# Target maximum atomic spin moment for FePd (R-3m): search over biaxial strain in the (0001) plane

For FePd (R-3m), we look for the biaxial strain in the (0001) plane at which the maximum atomic spin moment equals 2.862 μB to within 0.004 μB. Each run uses PBEsol in VASP 6.6.1. The available runs cover -3, -2, -1 and 0 % and no other settings.

A first run at -3 % yields 2.775 μB. Run one was made at the edge of the available settings. Its value was too low, which leaves settings on one side only. Setting -2 % comes next and gives 2.805 μB. A linear estimate from the last two runs puts the target near -0.1 %. We run at 0 %, the closest available setting, and obtain 2.864 μB. That meets the target of 2.862 μB within the tolerance. The search ends after three runs.